Task: pick out, from 11 crystals that contain cobalt, one with a density of 10.237 g/cm³ (within 0.200 g/cm³). The density comes from MACE-MPA-0 runs in MACE 0.3.16, one crystal per run. The mean atomic mass is already known for every candidate. It is listed below.

| candidate | mean atomic mass (u) |
|---|---|
| InCoCuAg (P3m1) | 86.29 |
| Co2PdSi6 (Immm) | 43.64 |
| Sc2CoSn (P4/mmm) | 66.89 |
| Ti7CoSi8 (Pm) | 38.67 |
| CoNiPd2 (Cm) | 82.62 |
| ZnCo3Ni3Pd (P4mm) | 65.58 |
| Co2PtRh (P3m1) | 103.96 |
| MnCoPd (P3m1) | 73.43 |
| CoRh (R-3m) | 80.92 |
| Ti2Co3Si4 (P-3m1) | 42.76 |
| CoAs (Pnma) | 66.93 |

Among crystals that contain cobalt, a higher mean atomic mass mostly goes with a higher density. We use this to choose the next candidate.

1. We begin with Ti7CoSi8. It gives 4.490 g/cm³.
2. Too low. The next candidate should have a higher mean atomic mass. We take CoNiPd2 (82.62 u), which gives 10.265 g/cm³.

That matches 10.237 g/cm³. The search ends after two runs.